For Ti2N (I4_1/amd), we look for the share of N replaced by C at which the volume per atom equals 13.000 Å³ within a tolerance of 0.030 Å³. The answer is found by running PBEsol calculations in Quantum ESPRESSO at several settings. The settings available for runs are 0, 25, 50, 75 and 100 %, and each run uses exactly one of them.

The initial run is made at 75 % and gives 12.850 Å³.

The value is below the target. Since one run alone does not tell in which direction to go, a second one follows at 100 %, giving 13.020 Å³.

This meets the target of 13.000 Å³ within the tolerance, and the search stopped after two runs in total.